# Matching a desired shear modulus within crystals of space group P-6m2

The aim is to find, among 15 crystals of space group P-6m2, a crystal whose shear modulus is 179 GPa within 5 GPa. Each candidate is calculated in turn with MACE-MPA-0 in MACE 0.3.16.

We list the volume per atom of the candidates in the table below. The values are taken from earlier calculations.

<table>
<tr><th>candidate</th><th>volume per atom (Å³)</th></tr>
<tr><td>Al6CoNi</td><td>14.01</td></tr>
<tr><td>TaMo3N4</td><td>10.29</td></tr>
<tr><td>TaWSb2</td><td>20.32</td></tr>
<tr><td>ZrCo6Si3Ge3</td><td>12.76</td></tr>
<tr><td>Ag2AuSn</td><td>20.23</td></tr>
<tr><td>TaCrC2</td><td>11.60</td></tr>
<tr><td>Ti12In2TlSn</td><td>18.14</td></tr>
<tr><td>Al9Ni</td><td>15.69</td></tr>
<tr><td>TaV3C4</td><td>11.43</td></tr>
<tr><td>Mg3ZnSe4</td><td>24.73</td></tr>
<tr><td>HfNb3C2N2</td><td>11.33</td></tr>
<tr><td>LaNi4Au</td><td>16.02</td></tr>
<tr><td>AgSn3</td><td>25.27</td></tr>
<tr><td>InAgBi2</td><td>29.50</td></tr>
<tr><td>TiMo3C4</td><td>10.44</td></tr>
</table>

We rely on a trend found in earlier results for crystals of space group P-6m2. A larger volume per atom there mostly comes with a lower shear modulus. This trend informs which candidate to try.

Starting with TaWSb2, the result is 54 GPa. The result is below the target. A smaller volume per atom is chosen next: TiMo3C4, with 10.44 Å³, which gives 132 GPa. The value lies below the target. The next choice is TaMo3N4, with a smaller volume per atom of 10.29 Å³. It gives 181 GPa. This crystal is the one that was sought. Its value matches the target of 179 GPa within the tolerance.